The task is to find the share of Hf replaced by W at which HfO2 (P2_1/c) has a lattice parameter b of 5.1594 Å, allowing a deviation of 0.0200 Å. To do so, we perform calculations with PBEsol in SIESTA. The available settings are limited to 0, 25, 50, 75 and 100 %, and the answer must be sought among these.

To begin with, we try 50 %, and the result is 5.0164 Å. Because the value is too low and one run gives no sense of direction, we make a second run, at 100 %. This gives 4.5045 Å. If we draw a straight line through the last two runs, it meets the target at roughly 36 %. We therefore take the nearest available setting, 25 %, and obtain 5.1145 Å. The direction was correct, but the target has not yet been reached. Continuing to 0 %, we obtain 5.1676 Å. At 0 % we obtain 5.1676 Å, which is within the tolerance. The search is complete after four runs. Interpolation between the runs places the exact value of 5.1594 Å at about 3.9 %.